Search over biaxial strain in the (001) plane for MnCuO2 (P-1). Target in-plane stress: -4.48 GPa within 0.40 GPa. Each run is an r2SCAN calculation in VASP. Calculations can be done for -2, -1, +1 and +2 % and for no other settings.

Run 1, at -1 %: -2.10 GPa.
The value so far is too high. It is known that more stretching needs more tensile stress. So the next setting is -2 %. It gives -4.37 GPa.
This is within the tolerance. The search ends here.